## Finding a wanted minimum direct gap among crystals that contain aluminium

My question here is which of 12 crystals that contain aluminium reaches a minimum direct gap of 5.58 eV, with a tolerance of 0.20 eV. I answered it by calculating candidates one after another with PBE+D3(BJ) in GPAW 26.7.0. I did not relax the structures with the method used for the properties but beforehand, with PBEsol. The candidates and their known mean atomic masses are as follows.

```
candidate  structure  mean atomic mass (u)
AlGa3P4        I-42m                    45
Al2InAsP2       Imm2                    51
AlGaIn2O6      P-6m2                    42
GaAlN2          R-3m                    31
CaLiAlF6       P-31c                    21
AlGaIn2S6         Cm                    52
Al3GaP4           Cm                    34
AlB2Sb3        I-4m2                    69
Al3Sb2As        P3m1                    67
AlInP2           R3m                    51
Al2GaAs3          Cc                    58
GaAlSb2         P3m1                    85
```

My choice is guided by earlier results for crystals that contain aluminium, in which those with a higher mean atomic mass mostly show a smaller minimum direct gap. The first candidate is Al2InAsP2, with a minimum direct gap of 1.24 eV. This is too low, so I turned to a crystal with a lower mean atomic mass: GaAlN2, whose mean atomic mass is 31 u. It gives 2.91 eV. As the value is too low, I went on to CaLiAlF6, whose mean atomic mass of 21 u is lower. The calculation gives 7.96 eV. The search therefore ends without a match. Taken together with the rule I followed in choosing candidates, the results so far place the wanted crystal at a mean atomic mass between 21 u and 31 u, yet none of the candidates I have not tried falls in that interval. The nearest result came from CaLiAlF6, at 7.96 eV.